We want to find the biaxial strain in the (001) plane at which WMoO6 (Amm2) has a mean nearest-neighbour distance of 1.791 Å, to within 0.001 Å. The calculations use PBE in CP2K. In this set of calculations, runs are possible at -1.6, -0.8, 0, +0.8 and +1.6 % and nowhere in between.

At 0 %, the first result is 1.789 Å.

The current value is too low. From physics, stretching a crystal usually moves its atoms apart, so the search moves on to +1.6 %. The result is 1.798 Å.

Since 0 % and +1.6 % bracket the target, the next run is at +0.8 %, between them, and gives 1.794 Å.

The results for the neighbouring settings 0 % and +0.8 % bracket 1.791 Å, but both fall outside the tolerance. The nearest is 0 %, at 1.789 Å. If we interpolate in a straight line, the target sits at about +0.32 %.

For reference, every run from this section is collected in the following table, from first to last.

```
strain (%)  mean nearest-neighbour distance (Å)
0                                         1.789
1.6                                       1.798
0.8                                       1.794
```